### Finding the strain along [0001] under uniaxial stress that gives SrCaCu2Sb2 (P-3m1) a wanted uniaxial stress

The question here concerns SrCaCu2Sb2 (P-3m1): what strain along [0001] under uniaxial stress brings its uniaxial stress to -0.53 GPa, give or take 0.10 GPa? Calculations with PET-OMat-S, carried out in UPET, provide the answer. A run is possible at each of -2, -1, +1 and +2 %, and these are the only settings we can use.

Starting at -2 %, we obtain -0.94 GPa. The result up to this point is too low. It is known that more stretching needs more tensile stress, so the setting has to be shifted accordingly, and with -1 % the calculation gives -0.46 GPa. The result is close enough to the target value of -0.53 GPa to fall within the tolerance, and the search is complete after two runs. By interpolating between the results, we estimate that -0.53 GPa exactly would correspond to about -1.15 %.